## TaWMo2 (P2/m): setting the volume per atom through the choice of biaxial strain in the (001) plane

Which biaxial strain in the (001) plane brings the volume per atom of TaWMo2 (P2/m) to 16.514 Å³, within 0.030 Å³? Calculations with RPBE in SIESTA can answer this. Calculations can only be run at the following settings: -2, -1, 0, +1 and +2 %.

At 0 %, the calculation gives 16.686 Å³. At this point the result is too high. It is known that stretching a crystal usually gives it more volume, so the search moves to -1 %. This gives 16.513 Å³. This lies within the tolerance, so the search ends here.